# Finding the pressure that gives Hf2S (P6_3/mmc) a chosen density

We look for the pressure that gives Hf2S (P6_3/mmc) a density of 12.238 g/cm³, within 0.060 g/cm³, using PET-MAD-S 1.6 calculations in UPET 0.3.1. The available runs cover 0, 4, 8 and 12 GPa and nothing in between.

We start at 0 GPa and obtain 11.087 g/cm³. It is known that pressure raises the density. With the current value too low, the search moves to 8 GPa and obtains 11.872 g/cm³. Drawing a straight line through the last two points puts the target near 11.7 GPa. The closest setting we can use is 12 GPa, and it yields 12.212 g/cm³. This result falls inside the tolerance, and the search stops here.